# Adjusting biaxial strain in the (0001) plane to reach a target density for In3Au2Sb (R3m)

This section describes a search for the biaxial strain in the (0001) plane at which the calculated density of In3Au2Sb (R3m) equals 9.44 g/cm³ within 0.01 g/cm³. All runs used PET-OMat-S as implemented in UPET. Runs are available at -1, 0, +1 and +2 % and at no other settings.

Starting at 0 %, we obtain 9.36 g/cm³.

The value obtained so far is too low. Since stretching a crystal usually lowers its density, the next run was made at -1 %, which gives 9.44 g/cm³.

This lies within the tolerance, and the search ends here.